### LiF (rock salt): biaxial strain in the (001) plane required for a given birefringence

The biaxial strain in the (001) plane is sought at which the birefringence of LiF (rock salt) comes to -0.0021, within 0.0005. The birefringence is calculated with LDA in Quantum ESPRESSO 7.5. Structures: relaxed with PBEsol before these calculations. Runs can be made only at -1.6, -0.8, 0, +0.8 and +1.6 %.

At 0 %, the first run gives 0.0000. Above the target, with no direction known from a single run. Run 2, at +0.8 %: -0.0024. The result lies within the tolerance around the target -0.0021. The search stops after two runs. Exact value -0.0021: at about +0.700 %, by interpolation between runs.